Among 10 gold-doped crystals that contain platinum, the task is to identify a crystal whose substitution energy equals 0.287 eV within 0.040 eV. Each candidate in turn is calculated with PET-OMAD-S in UPET. The following table collects the change in volume per atom of every candidate, taken from earlier calculations.

```
candidate   crystal structure                      defect  change in volume (%)
Pt                        fcc  Au-doped, cell of 27 atoms                   0.4
PtSb                NiAs type  Au-doped, cell of 32 atoms                   0.8
NiPt4Si5                 P3m1  Au-doped, cell of 30 atoms                   0.7
PdPt                     R-3m  Au-doped, cell of 32 atoms                   0.4
TiPt3                P6_3/mmc  Au-doped, cell of 32 atoms                   0.4
Pt3Ru2                   R-3m  Au-doped, cell of 35 atoms                   0.4
In2Pt            antifluorite  Au-doped, cell of 24 atoms                   0.8
PdPtSi           half-Heusler  Au-doped, cell of 24 atoms                   1.0
NiPtIr2Si4                 Pm  Au-doped, cell of 32 atoms                   0.7
ZrTi2PtSi4                 Pm  Au-doped, cell of 32 atoms                   1.1
```

Earlier results suggest a useful rule for gold-doped crystals that contain platinum: where the change in volume per atom is larger, the substitution energy is mostly higher as well. The search followed this rule in choosing candidates. For Au-doped NiPt4Si5, the first candidate, the substitution energy is 1.122 eV. As this is above the target, the next candidate is Au-doped Pt, whose change in volume per atom of 0.4 % is smaller. Its calculation yields 0.304 eV. This crystal therefore meets the target of 0.287 eV, and no further candidates need to be examined.